Picking a crystal by its Debye temperature from crystals of space group Cmmm

Our task is to find, among 13 crystals of space group Cmmm, a crystal whose Debye temperature is 438.0 K, within 8.0 K. We use PBEsol in VASP 6.6.1 and calculate one candidate after another. Before we start, it helps to look at the volume per atom of each candidate. These values come from earlier calculations:

```
candidate  volume per atom (Å³)
FeCo                       10.9
Nb3Cu                      16.0
Li5Mg3                     19.9
AgMo                       15.8
TaCo2Mo                    13.0
MgCoF4                     11.2
Ge4TeSe3                   22.6
HfTi2CrN4                   9.6
LuTaO4                     12.8
Al3Sn                      19.2
SrCaPd4P4                  16.7
WMo                        15.5
TiRu2                      14.0
```

Earlier results tell us something useful about crystals of space group Cmmm: when the volume per atom is larger, the Debye temperature is mostly lower. This guides which candidate we pick.

For SrCaPd4P4, the first one we try, the Debye temperature is 371.8 K. We are below the target, which points to a smaller volume per atom. The next candidate is TiRu2, with a volume per atom of 14.0 Å³, and it gives 382.6 K. To bring the value up, we go to a crystal with a smaller volume per atom: LuTaO4, at 12.8 Å³. This gives 441.9 K. So the answer is LuTaO4, with a value of 441.9 K. That took three runs in all.